# Finding the strain along [100] under uniaxial stress that gives Si5Ge5SnC (Pm) a wanted mean nearest-neighbour distance

The task: find the strain along [100] under uniaxial stress at which Si5Ge5SnC (Pm) has a mean nearest-neighbour distance of 2.3003 Å, to within 0.0006 Å. Each run is a GFN1-xTB calculation in tblite 0.8.0. Only the settings -2, -1, 0, +1 and +2 % are available for runs.

The first run, at −2 %, gives 2.2888 Å. Because stretching a crystal usually moves its atoms apart, a value that is too low points to 0 %. That run gives 2.2952 Å. A straight line through the last two runs reaches the target at about +1.6 %. The nearest available setting is +2 %, which gives 2.2999 Å. That is close enough to the target of 2.3003 Å, and we are done after three runs.